### Tuning Si3Ge5 (P3m1) to a set density through the strain along [0001] under uniaxial stress

This entry searches for the strain along [0001] under uniaxial stress at which Si3Ge5 (P3m1) has a density of 4.287 g/cm³, within 0.007 g/cm³. All runs use PBEsol in GPAW. Runs are available only at -3.6, -2.4, -1.2 and 0 %.

The first run is at 0 %. It gives 4.265 g/cm³. Current value: too low. It is known that stretching a crystal usually lowers its density. That points to −1.2 %, which gives 4.301 g/cm³. No available setting hits 4.287 g/cm³. Between −1.2 % and 0 % the result crosses the target, but both ends fall outside the tolerance. Nearest: −1.2 %, 4.301 g/cm³. Straight-line estimate: about −0.7 %.